Which of 12 crystals that contain oxygen comes to a density of 3.40 g/cm³, within 0.20 g/cm³, was determined through successive PBE calculations in VASP, one candidate per run.

The mean atomic mass of each candidate is already known and is listed in the following table.

\begin{tabular}{lr}
\hline
candidate & mean atomic mass (u) \\
\hline
CsHSO4 (P2\_1/c) & 32.85 \\
SmO (rock salt) & 83.18 \\
K2CaZrO4 (F-43m) & 34.19 \\
Li2Pt4BiAsO8 (P4mm) & 75.38 \\
NbBiO4 (I-4m2) & 60.98 \\
BiSbO4 (Cmmm) & 65.79 \\
GdYAl2O6 (R32) & 39.61 \\
SiGeSnO6 (P2) & 35.05 \\
BaCdSO (R3m) & 74.45 \\
BaCaTi2O6 (P-6m2) & 36.91 \\
La2TiPbO6 (I4/m) & 62.89 \\
PbTiO3 (I4/m) & 60.61 \\
\hline
\end{tabular}

In earlier results for crystals that contain oxygen, the mean atomic mass and the density mostly rise together, and this relation guided which candidate came next. The first candidate is K2CaZrO4, whose density comes out as 2.10 g/cm³. This is too low, so a crystal with a higher mean atomic mass is taken next: GdYAl2O6, with a mean atomic mass of 39.61 u. It gives 6.28 g/cm³. From the last two results, a linear estimate points to a mean atomic mass of about 35.88 u. Among the crystals not yet calculated, SiGeSnO6 lies nearest, at 35.05 u, and gives 3.30 g/cm³. Its result meets the target of 3.40 g/cm³ within the tolerance, which identifies it as the crystal sought.